This search goes through 11 crystals that contain arsenic looking for a bulk modulus of 63.93 GPa, within 2.00 GPa. We run PET-OMAD-S in UPET 0.3.1 on one candidate at a time.

Here is the mean nearest-neighbour distance of every candidate, as found in earlier calculations.

<table>
<tr><th>candidate</th><th>mean nearest-neighbour distance (Å)</th></tr>
<tr><td>Ga3As2P (Imm2)</td><td>2.3867</td></tr>
<tr><td>InB2Bi2As (Cm)</td><td>2.2787</td></tr>
<tr><td>CuAsN2 (I-42d)</td><td>1.8994</td></tr>
<tr><td>Al2SbAs (Cm)</td><td>2.5164</td></tr>
<tr><td>AlTlAsP (Pmm2)</td><td>2.4661</td></tr>
<tr><td>Sc2V2AlGaAs2 (Pm)</td><td>2.5519</td></tr>
<tr><td>Al2InAsP2 (P3m1)</td><td>2.4277</td></tr>
<tr><td>In8As7P (Pm)</td><td>2.6139</td></tr>
<tr><td>AlGa4As5 (R3m)</td><td>2.4528</td></tr>
<tr><td>AlGa3InAs5 (R3m)</td><td>2.4695</td></tr>
<tr><td>Al3As2P (Imm2)</td><td>2.3998</td></tr>
</table>

Earlier results for crystals that contain arsenic show that those with a larger mean nearest-neighbour distance mostly have a lower bulk modulus. We use this to guide the choice.

Our first calculation, for InB2Bi2As, gives 68.38 GPa. That is too high, so we moved to a crystal with a larger mean nearest-neighbour distance: Ga3As2P, at 2.3867 Å. It gives 69.10 GPa. Contrary to the rule of thumb, Ga3As2P took us further from the target. Clearly the mean nearest-neighbour distance doesn't decide everything, and the search goes on. To bring the value down to the target, we chose a crystal with a larger mean nearest-neighbour distance, namely Al2InAsP2 at 2.4277 Å. The result is 71.47 GPa. The rule of thumb did not hold for Al2InAsP2, whose result is further from the target. Other factors besides the mean nearest-neighbour distance play a part, so we keep going. To bring the value down to the target, we chose a crystal with a larger mean nearest-neighbour distance, namely AlGa3InAs5 at 2.4695 Å. The result is 61.25 GPa. The result is below the target, so the next pick has a smaller mean nearest-neighbour distance. That is AlGa4As5, with 2.4528 Å, and it gives 64.20 GPa. This is the one we were looking for, found after five runs.